Calculations with LDA in CP2K were used to find which of 12 crystals that contain nickel has a Young's modulus of 239.3 GPa, within 7.0 GPa. We calculated one candidate at a time.

For each candidate, the formation energy has been calculated previously. The values are collected below.

| candidate | structure | formation energy (eV/atom) |
|---|---|---|
| Ni2Sn | P6_3/mmc | -0.09 |
| ZnNiSn2 | P-3m1 | -0.11 |
| AlNi | CsCl type | -0.70 |
| NiO | R-3m | -0.79 |
| NiSbTe4 | P2/m | -0.05 |
| Ni3Ge | Cu3Au type | -0.31 |
| Ni3Sn2Sb2 | C2/m | -0.14 |
| LaNi2Cu3 | Cmmm | -0.19 |
| NiCu2Hg | P4/mmm | 0.06 |
| Ni3Si | Cu3Au type | -0.51 |
| TiNiSi | half-Heusler | -0.82 |
| InNiSb | half-Heusler | -0.13 |

In earlier results for crystals that contain nickel, crystals whose formation energy is higher mostly have a lower Young's modulus. We rely on this trend when selecting candidates.

LaNi2Cu3 was calculated first and gave a Young's modulus of 152.8 GPa.

The last result fell short of the target. We therefore moved to a lower formation energy and calculated Ni3Si (-0.51 eV/atom), obtaining 323.6 GPa.

A linear estimate from the last two results places the target near a formation energy of -0.35 eV/atom. The closest remaining candidate is Ni3Ge (-0.31 eV/atom), which gave 275.4 GPa.

The search ended without a match. Given the results so far and the rule that guided the search, the wanted crystal should have a formation energy between -0.31 eV/atom and -0.19 eV/atom. None of the untried candidates falls within this interval. The closest result was that of Ni3Ge, at 275.4 GPa.